**Which biaxial strain in the (10-10) plane gives NaSnP (P6_3mc) the wanted density**

To find the biaxial strain in the (10-10) plane that gives NaSnP (P6_3mc) a density of 3.36 g/cm³ within 0.01 g/cm³, I ran RPBE calculations in SIESTA. Runs are possible only at 0, +1, +2 and +3 %.

Starting at 0 % gives 3.47 g/cm³. The value so far is too high. Since stretching a crystal usually lowers its density, the next run was +2 %, which gave 3.36 g/cm³. The result is within the tolerance. The search is finished after two runs.